## Share of Ga replaced by Co as a handle on the lattice parameter a of GaN (rock salt)

The goal is to find the share of Ga replaced by Co at which the lattice parameter a for GaN (rock salt) comes to 4.2488 Å, within 0.0020 Å. I ran PET-OMat-S calculations in UPET at several settings. Keep in mind that runs are only possible at 0, 6.25, 12.5 and 25 %, so the answer has to be one of those settings.

At 6.25 %, the first calculation comes out at 4.2602 Å. Too high. With only one point it isn't clear which way to move, so I tried 12.5 % next and got 4.2485 Å. That sits within the tolerance of the target, so no further runs are needed. Total: two runs.